This section finds the share of In replaced by Al that gives GaInP2 (Cm) a band gap of 0.75 eV. The tolerance is 0.01 eV. PBE calculations in CP2K 2026.2 are used. The crystal structures were relaxed beforehand with r2SCAN. Only the settings 0, 33.3, 66.7 and 100 % can be used.

At 33.3 %, the first run gives 0.60 eV. The result falls short of the target. With one point the direction is unknown, so we try 66.7 %, which gives 0.63 eV. The direction was right, the step too short. We continue to 100 % and get 0.75 eV. The result meets the target of 0.75 eV within the tolerance. The search ends after three runs.